### Finding a target volume per atom among crystals of space group P3m1

The aim was to find which of 14 crystals of space group P3m1 had a volume per atom of 14.764 Å³, within 0.600 Å³. The volume per atom was calculated for one candidate at a time with PET-OMAD-S in UPET 0.3.1. The following table lists the mean atomic mass of each candidate, which was known before any calculation.

| candidate | mean atomic mass (u) |
|---|---|
| Zr5TaC4 | 68.5 |
| AlInSbN | 69.4 |
| LaAgSO | 73.7 |
| GaBPN | 31.4 |
| Ga2InSbN2 | 67.3 |
| Ge2Sn5C3 | 77.5 |
| GaInSbN | 80.1 |
| In2AsP | 83.9 |
| MgMoN2 | 37.1 |
| Al5In3N8 | 37.0 |
| CaPb2BiAs | 147.7 |
| GaB2SbN2 | 40.2 |
| Si7C5 | 21.4 |
| MgCd2O3 | 49.5 |

The choice of the next candidate was guided by earlier results for crystals of space group P3m1: in these, a higher mean atomic mass was mostly found together with a larger volume per atom. The search began with AlInSbN, whose volume per atom came out as 21.392 Å³. Being too high, this pointed to a crystal with a lower mean atomic mass. The choice was MgMoN2, with 37.1 u, and it gave 9.828 Å³. A straight line through the last two results put the target at a mean atomic mass of about 50.9 u. Of the crystals left, MgCd2O3 came nearest (49.5 u), and it gave 14.696 Å³. With this, the crystal matching 14.764 Å³ had been found, after three runs.